The search concerns GaN (wurtzite) and asks which strain along [0001] under uniaxial stress brings its mean nearest-neighbour distance to 1.9451 Å, within 0.0007 Å. The answer is obtained from PBEsol calculations in VASP. Calculations are available only at -2, -1, 0, +1 and +2 %.

The search begins at −1 %, where the result is 1.9429 Å.

Because stretching a crystal usually moves its atoms apart, a value that is too low points to 0 % as the next setting. This run gives 1.9450 Å. This satisfies the tolerance. The search therefore ends, having required two runs in total.